## Strain along [001] under uniaxial stress required for a given volume per atom of W3Mo2 (Fmmm)

For W3Mo2 (Fmmm), the strain along [001] under uniaxial stress was sought at which the volume per atom equals 16.03 Å³ to within 0.01 Å³, using SevenNet with SevenNet-l3i5. No settings other than -1.5, -0.75, 0, +0.75 and +1.5 % are accessible in the calculations.

The first setting tested was 0 %, giving 16.09 Å³. Because stretching a crystal usually gives it more volume, a result that is too high indicates on which side the next setting lies. -1.5 % was therefore run, giving 16.03 Å³. With this result inside the tolerance, the search was concluded after two runs.